## On the strain along [11-20] under uniaxial stress at which NbN (WC type) attains a set volume per atom

At which strain along [11-20] under uniaxial stress does the volume per atom of NbN (WC type) come to 10.986 Å³, within 0.010 Å³? Calculations with PET-OMat-S, run in UPET 0.3.1, are used to answer this. Runs are restricted to the settings -3, -2, -1 and 0 %.

At 0 %, the first result is 11.111 Å³.

The value so far is too high. Since stretching a crystal usually gives it more volume, -1 % was run next. It gave 11.048 Å³.

A straight line through the two latest results meets the target at about -2.0 %. The setting -2 % is taken as nearest and gives 10.984 Å³.

With this, the target of 10.986 Å³ is matched within the tolerance. The search ends here.